**Finding a wanted electron affinity among films that contain gallium**

This section looks for an electron affinity of 3.687 eV among 11 films that contain gallium, with a tolerance of 0.050 eV. Calculations use PBEsol in GPAW and are done one by one. Structures were taken from an earlier relaxation with PBE. The following table gives the band gap of every candidate. The values come from earlier calculations.

| candidate | crystal structure | film | band gap (eV) |
|---|---|---|---|
| Ga3AsP2(11-20) | P3m1 | 3.9 Å | 1.8 |
| AlGaAsN(11-20) | P3m1 | 7.1 Å | 0.9 |
| Al2Ga2AsN3(010) | Cm | 8.4 Å | 0.9 |
| Ga2InN3(010) | Imm2 | 20.0 Å | 0.7 |
| GaInBiAs(11-20) | R3m | 8.9 Å | 0.6 |
| AlGa2As2P(010) | Imm2 | 6.0 Å | 0.3 |
| Al2GaInP4(010) | Cm | 9.9 Å | 1.1 |
| AlGa2P3(11-20) | P3m1 | 3.9 Å | 2.0 |
| AlGaInN3(100) | – | 10 Å, Ga at the surface | 1.0 |
| GaInN2(100) | Pmn2_1 | 8.5 Å | 0.7 |
| GaIn2N3(100) | Cmc2_1 | 10.4 Å | 0.5 |

For films that contain gallium, a larger band gap mostly goes with a smaller electron affinity. The choice of candidate follows this. The search begins with GaIn2N3(100). The calculated electron affinity is 4.766 eV. The result exceeds the target. We move to Ga3AsP2(11-20), with a larger band gap of 1.8 eV, and get 3.713 eV. That is within the tolerance, so this crystal is the one sought. The search took two runs.